Biaxial strain in the (0001) plane required for a given volume per atom in Ge (P6_3/mmc)

At what biaxial strain in the (0001) plane does the volume per atom of Ge (P6_3/mmc) come to 23.1 Å³, within 0.1 Å³? Calculations with Tersoff in LAMMPS 22 Jul 2025 answer this. The runs are restricted to 0, +1.2, +2.4 and +3.6 %.

A first calculation at 0 % yields 22.6 Å³.

With the current value too low, the search moves to +1.2 %, because stretching a crystal usually gives it more volume. This setting gives 23.1 Å³.

This is within the tolerance of the target, and the search ends.